A screen of crystals with the Heusler structure by maximum atomic spin moment

The question is which of 12 crystals with the Heusler structure has a maximum atomic spin moment of 2.62 μB, within 0.10 μB. The maximum atomic spin moment is calculated with PBEsol in FLEUR MaX-R8.1, one candidate at a time. Before these calculations, the geometries were relaxed with r2SCAN.

For each candidate, the density of states near the Fermi level is known from earlier calculations and appears in the following table.

| candidate | DOS within 0.2 eV of the Fermi level (states/eV per atom) |
|---|---|
| MnGaPt2 | 0.52 |
| InFeCo2 | 0.40 |
| CoAu2Sn | 1.30 |
| AlFeCo2 | 0.28 |
| MnCo2Ge | 0.33 |
| MnPt2Sn | 0.51 |
| MnAg2Sn | 0.34 |
| MnAlFe2 | 0.57 |
| CuRu2Sn | 1.60 |
| Co2ReGe | 1.75 |
| ZnFeCo2 | 0.77 |
| MnPd2Sn | 0.46 |

Earlier results for crystals with the Heusler structure show that those with a higher density of states near the Fermi level mostly have a smaller maximum atomic spin moment, and this guides the choice of candidates. Calculation starts with CoAu2Sn, whose maximum atomic spin moment comes out at 1.64 μB. Since the result falls short of the target, the next choice is MnAlFe2, whose density of states near the Fermi level of 0.57 states/eV per atom is lower. It yields 2.63 μB. The search therefore ends here, with this crystal as the one sought.